**The transverse strain of FeSi2 (P4/mmm) as a function of strain along [100] under uniaxial stress, and where it hits the target**

The aim is to find the strain along [100] under uniaxial stress at which FeSi2 (P4/mmm) has a transverse strain of 0.226 %, to within 0.030 %. The runs use PBE in GPAW 26.7.0. The settings available for the runs are -1.5, -0.75, +0.75 and +1.5 %, and no others.

We start at -0.75 % and get 0.136 %.

So far the result is too low. We know that a crystal that is stretched in one direction usually shrinks across it, so the next run uses -1.5 %. It gives 0.276 %. Between the neighbouring settings -1.5 % and -0.75 % lies the target of 0.226 %, and neither result is within the tolerance. The nearest is -1.5 %, at 0.276 %. Linear interpolation between the two results places the target at roughly -1.23 %.